Target: volume per atom of Cs2AgSbI6 (P4/mmm) equal to 42.90 Å³ (tolerance 0.10 Å³). Varied: biaxial strain in the (100) plane. Method: WC, SIESTA. No runs are provided outside the set 0, +1.2, +2.4 and +3.6 %.

Starting value: 45.25 Å³ at +3.6 %. +2.4 % is chosen next. The value so far is too high, and stretching a crystal usually gives it more volume. The run with +2.4 % gives 44.36 Å³.

A linear estimate based on the last two runs gives +0.4 %. The closest available setting is 0 %. It yields 42.83 Å³. The result matches 42.90 Å³ within the tolerance. The search ends after three runs.